The candidates are 15 crystals of space group C2/m. The goal is a shear modulus of 37.71 GPa, within 4.00 GPa. We calculate the shear modulus of one candidate after another, with PET-OMat-S in UPET 0.3.1.

The mean nearest-neighbour distance of every candidate is known from earlier calculations. Here they are.

| candidate | mean nearest-neighbour distance (Å) |
|---|---|
| LuScFe4O8 | 1.993 |
| AuPd3Sn4 | 2.760 |
| Fe6Ru | 2.465 |
| FeWB8 | 1.820 |
| RbKLa2S4 | 3.017 |
| Y2Sc3N5 | 2.264 |
| Li2CrCoO4 | 1.982 |
| Ni7RuSi4 | 2.343 |
| MgNiO2 | 2.110 |
| NiCuAg2Au4Sn4 | 2.740 |
| Ba3Cu2As4 | 2.764 |
| CdPbS2 | 2.734 |
| Co3AuSn4 | 2.590 |
| ZnCuS2 | 2.335 |
| Co2NiS4 | 2.245 |

Earlier results for crystals of space group C2/m help here. In these, the shear modulus is mostly lower when the mean nearest-neighbour distance is larger. First candidate: Fe6Ru. Result: 80.64 GPa. That is too high. So a crystal with a larger mean nearest-neighbour distance is next: AuPd3Sn4, with 2.760 Å. It gives 18.21 GPa. Linear estimate for the mean nearest-neighbour distance: about 2.668 Å. Nearest remaining candidate: CdPbS2, with 2.734 Å. Result: 24.11 GPa. The result is below the target. We pick a crystal with a smaller mean nearest-neighbour distance. This is Co3AuSn4, at 2.590 Å. It gives 36.02 GPa. The result meets 37.71 GPa. This is the crystal we sought, found after four runs.